**Searching among crystals that contain indium for a crystal with a set Young's modulus**

The task is to find, among 14 crystals that contain indium, one with a Young's modulus of 52.08 GPa to within 10.00 GPa. I run PET-OMAD-S in UPET 0.3.1 for one candidate after another.

The table gives the formation energy of each candidate, taken from earlier calculations.

```
candidate        structure  formation energy (eV/atom)
Ga3InSb3P              R3m                      −0.124
AlIn7N8                 Pm                      −0.168
Ga3InP4              P-43m                      −0.334
In4Au                 Ccce                      −0.120
Y2Sc2InN5           I4/mmm                      −1.494
AlInS3                 R32                      −0.813
Na8Mg3InPb4          P-6m2                      −0.148
Ga5InSbAs5            P3m1                      −0.240
In3SbP2               C222                      −0.125
In2B3N5               Imm2                      −0.354
LaIn3Si2            P6/mmm                       0.022
AlIn3Sb3As            Amm2                      −0.093
Al2Ga2In4Sb3As5         Pm                      −0.165
InAuTe2                R3m                      −0.124
```

Earlier results for crystals that contain indium show that those with a higher formation energy mostly have a smaller value of Young's modulus. I use this to choose the next candidate. For In2B3N5, the first candidate, the Young's modulus comes out as 307.62 GPa. The result is above the target. Next is LaIn3Si2, with a higher formation energy of 0.022 eV/atom, which gives 15.82 GPa. Linear estimate from the last two runs: a formation energy of about −0.025 eV/atom. Of those left, AlIn3Sb3As (−0.093 eV/atom) is nearest and gives 56.00 GPa. This crystal meets the target, and I end the search.